# Screening of crystals that contain strontium for volume per atom

For 11 crystals that contain strontium, the question is which one reaches a volume per atom of 18.581 Å³ within 0.200 Å³. One candidate after another is calculated with MACE-MPA-0, using MACE.

Each candidate's mean atomic mass, known beforehand, is given in the following table.

| candidate | structure | mean atomic mass (u) |
|---|---|---|
| SrCaRu2O6 | Amm2 | 42.6 |
| BaSrIrO4 | I4mm | 68.7 |
| BaSrTi2O6 | Imm2 | 41.7 |
| Sr2InAgO4 | P4/mmm | 57.7 |
| Sr3MgPtO6 | R-3c | 52.6 |
| SrCdAs2O7 | P-1 | 42.0 |
| Sr7CaZr8O24 | Pm-3m | 44.2 |
| Ba2SrCaTi4O12 | I4/mmm | 39.3 |
| SrZrNi2Sb2 | R3m | 90.0 |
| Sr2ZrRuO6 | C2/m | 46.4 |
| SrZr2PbO6 | I4mm | 57.3 |

Previous results show a trend within crystals that contain strontium: a higher mean atomic mass mostly goes with a larger volume per atom. The search uses this to choose.

The search starts with SrCdAs2O7, whose volume per atom is found to be 14.491 Å³. Too low a result leads to Sr2InAgO4, a candidate with a higher mean atomic mass (57.7 u). The calculation gives 18.506 Å³. With this value inside the tolerance, the search is complete after two runs.